### Finding a crystal with a set minimum direct gap among crystals of space group C2/m

I searched 12 crystals of space group C2/m for one with a minimum direct gap of 0.548 eV, allowing 0.100 eV either way. The minimum direct gap of each candidate came from a separate LDA calculation in SIESTA. Earlier calculations give the mean nearest-neighbour distance for every candidate, listed here:

\begin{tabular}{lr}
\hline
candidate & mean nearest-neighbour distance (Å) \\
\hline
ZrHf2S6 & 2.514 \\
HfTi3O8 & 1.944 \\
ZnSiO3 & 1.755 \\
In2SeS & 2.600 \\
Si3Ge2SnN8 & 1.854 \\
Pb4Te3Se & 3.115 \\
AlGa2Ag3O6 & 1.960 \\
Sc2Sn2O7 & 1.972 \\
NbGaO4 & 1.881 \\
Al2InN3 & 2.067 \\
BiSbS3 & 2.605 \\
V2ZnO6 & 1.741 \\
\hline
\end{tabular}

Earlier results for crystals of space group C2/m show that those with a larger mean nearest-neighbour distance mostly have a smaller minimum direct gap. That gives a sensible way to choose which candidate to try.

I started with BiSbS3, which gives 0.167 eV.

Since the value falls short, the next candidate is ZrHf2S6, whose mean nearest-neighbour distance of 2.514 Å is smaller. The result is 0.706 eV.

Drawing a straight line through the last two points, the target should lie near a mean nearest-neighbour distance of 2.541 Å. The closest remaining candidate is In2SeS at 2.600 Å, which gives 0.584 eV.

This crystal is the answer, since its result is within the tolerance of the target.